The aim is to find the biaxial strain in the (0001) plane at which the strain normal to the plane of Ir (hcp) comes to -0.66 %, within 0.20 %. Calculations with PBEsol in VASP are used for this. Runs may be made at -2, -1, +1 and +2 %. No other settings are possible.

Starting at +2 %, the result is -1.47 %.

As a crystal that is stretched in a plane usually gets thinner across it, and the present result is too low, the setting -1 % lies on the appropriate side. Its run gives 0.83 %.

The last two runs, joined by a straight line, point to about +0.9 %. At +1 %, the nearest setting available, the result is -0.75 %.

With -0.75 % at +1 %, the target of -0.66 % is met after three runs.